Selection of a crystal with a required density from crystals with the rutile structure that contain oxygen

The aim is to identify, among 12 crystals with the rutile structure that contain oxygen, one whose density equals 6.757 g/cm³ within 0.300 g/cm³. Each candidate is calculated separately in VASP 6.6.1 using LAK.

The following table lists the candidates together with their mean atomic mass, which is already known.

| candidate | mean atomic mass (u) |
|---|---|
| SbO2 | 51.25 |
| MoO2 | 42.65 |
| IrO2 | 74.74 |
| RuO2 | 44.36 |
| SiO2 | 20.03 |
| GeO2 | 34.88 |
| TaO2 | 70.98 |
| TiO2 | 26.62 |
| SnO2 | 50.24 |
| PbO2 | 79.73 |
| HfO2 | 70.16 |
| WO2 | 71.95 |

In earlier results for crystals with the rutile structure that contain oxygen, those with a higher mean atomic mass have, for the most part, a higher density. The selection of candidates takes this into account.

1. The search begins with TiO2, for which the calculated density is 4.135 g/cm³.
2. With the value too low, SnO2 is chosen next for its higher mean atomic mass of 50.24 u. The calculation returns 6.766 g/cm³.

This lies within the tolerance around the target of 6.757 g/cm³, so this crystal is the one sought. The search required two runs.